I want the pressure that brings the lattice parameter c of Nb2AlC (P6_3/mmc) to 13.9038 Å, within 0.0100 Å, and I find it through PET-MAD-S 1.6 calculations in UPET 0.3.1. Runs are possible at 0, 3, 6 and 12 GPa, and at no settings outside this list.

Starting at 0 GPa, I get 13.9413 Å. At this point the result was too high. It is known that pressure usually shortens the lattice parameters, so the next run used 3 GPa and gave 13.8760 Å. Between the neighbouring settings 0 GPa and 3 GPa the result passes 13.9038 Å, but it lands within the tolerance at neither. The nearest result is 13.8760 Å, at 3 GPa. A straight-line estimate places the target at about 1.7 GPa.